Crystals that contain nickel: screening by effective electron mass

The question considered here is which of 15 crystals that contain nickel has an effective electron mass of 0.7 mₑ, within 0.1 mₑ. The effective electron mass is calculated for one candidate at a time with PBE in VASP.

Listed below is the band gap of each candidate, as found in earlier calculations.

| candidate | structure | band gap (eV) |
|---|---|---|
| Rb2NiF6 | Fm-3m | 1.735 |
| ZrHfNi2Sn2 | R3m | 0.420 |
| Na2NiF6 | Fm-3m | 1.524 |
| LiNiIO6 | P312 | 1.103 |
| TiNiSi | half-Heusler | 0.735 |
| TiZnNiO4 | Imma | 0.552 |
| Zn2NiO3 | P-3m1 | 0.578 |
| NiWO4 | P2/c | 0.629 |
| Na2NiCl4 | Pbam | 1.122 |
| LiInNi2F8 | I422 | 0.785 |
| NiF2 | P4_2/mnm | 1.328 |
| Ni4SiGeO8 | F-43m | 0.779 |
| K2NiF6 | Fm-3m | 1.677 |
| NiO | R-3m | 0.909 |
| Hf4Ni4SiGe3 | P-43m | 0.588 |

For crystals that contain nickel, previous results indicate that the effective electron mass is mostly larger where the band gap is larger. The choice of the next candidate is based on this trend.

1. The first candidate is Ni4SiGeO8, for which the effective electron mass comes out as 0.9 mₑ.
2. Being too high, this result points to a crystal with a smaller band gap. The choice falls on NiWO4 (0.629 eV), which yields 0.9 mₑ.
3. Since the value is too high, Zn2NiO3 is calculated next, its band gap (0.578 eV) being smaller. The result is 0.2 mₑ.
4. Since the value is too low, Hf4Ni4SiGe3 is calculated next, its band gap (0.588 eV) being larger. The result is 0.6 mₑ.

This crystal therefore meets the requirement, and the search ends.